Question: which of 14 crystals that contain magnesium reaches a volume per atom of 31.1 Å³, to within 1.0 Å³? Candidates are run one after another with PBE+D3 in SIESTA. For each candidate, the mean atomic mass is already available:

| candidate | mean atomic mass (u) |
|---|---|
| MgZn2CdO4 (I4/mmm) | 41.4 |
| MgHg2Te3 (I-4m2) | 134.7 |
| MgCd5Se4S2 (P3m1) | 80.5 |
| Mg3AsP (Pmm2) | 35.8 |
| MgZnSi2O6 (R3) | 24.2 |
| MgBr2 (CdI2 type) | 61.4 |
| Mg2Zn3Te5 (R3m) | 88.3 |
| MgCd3Te4 (P3m1) | 109.0 |
| Mg2Zn3CdO6 (Cm) | 37.8 |
| MgGeN2 (R3m) | 31.2 |
| Mg3Zn4O7 (R3m) | 31.9 |
| Mg2SiO4 (P-3m1) | 20.1 |
| MgZnSiO4 (Imma) | 26.0 |
| MgZnSe2 (Cm) | 61.9 |

The choice is guided by earlier results for crystals that contain magnesium, where the volume per atom is mostly larger when the mean atomic mass is higher.

The first candidate is Mg2Zn3CdO6, with a volume per atom of 12.8 Å³. Since that is too low, we pick MgCd3Te4, whose mean atomic mass is higher at 109.0 u. Its result is 34.1 Å³. From the last two results, a straight line suggests a mean atomic mass of roughly 99.0 u. We try Mg2Zn3Te5 (88.3 u), the nearest remaining, and get 31.3 Å³. So this is the crystal we were looking for.